Using r2SCAN in VASP, we calculate the band gap of candidates from a set of 12 crystals of space group P-6m2 that contain oxygen, one at a time, until one lies within 0.2 eV of 5.0 eV.

Earlier calculations give the formation energy for each of the candidates, as listed below.

| candidate | formation energy (eV/atom) |
|---|---|
| SiGeO4 | -2.3407 |
| ZnCd3O4 | -1.2443 |
| BaSrPt2O6 | -1.6753 |
| ZnCd2O3 | -1.2517 |
| HfGeO4 | -2.6466 |
| KSrCO3F | -2.6243 |
| Al2AgAuO4 | -2.1837 |
| TiSiO4 | -3.1273 |
| MgIn2GeO6 | -1.9392 |
| LiAl2AgO4 | -2.5107 |
| V4P2O | -0.8972 |
| Ag2GePbO4 | -0.6892 |

We can use a trend from earlier results here. For crystals of space group P-6m2 that contain oxygen, those with a higher formation energy mostly have a smaller band gap.

Our first candidate, KSrCO3F, gives a band gap of 4.7 eV. We are below the target. The next crystal, HfGeO4, has a lower formation energy (-2.6466 eV/atom) and gives 5.1 eV. This is the one we were looking for, found after two runs.